Target: a refractive index of 1.745 ± 0.040, among 11 crystals of two elements. Each refractive index is calculated individually with r2SCAN+D3(BJ)-ATM in the unnamed code. For each candidate, the minimum direct gap is already known from previous calculations:

| candidate | minimum direct gap (eV) |
|---|---|
| GaP (zinc blende) | 2.454 |
| GaSe (P6_3mc) | 1.490 |
| Li2O (antifluorite) | 6.350 |
| NaH (rock salt) | 5.330 |
| CO2 (I-42d) | 8.971 |
| TiO2 (Fd-3m) | 3.805 |
| BaC2 (C2/m) | 2.517 |
| SnO2 (Pbcn) | 2.144 |
| NaCl (rock salt) | 6.064 |
| ZnS (wurtzite) | 2.830 |
| LiO (P6_3/mmc) | 2.864 |

The choice of candidate follows a trend seen in earlier results for crystals of two elements: a larger minimum direct gap mostly comes with a lower refractive index.

The first candidate is GaSe, with a refractive index of 2.594.

The result is above the target. We move to a larger minimum direct gap and try NaH (5.330 eV), which gives 1.701.

Below the target, so the search turns to a smaller minimum direct gap. TiO2, at 3.805 eV, yields 1.727.

It is the crystal that was looked for, found after three runs.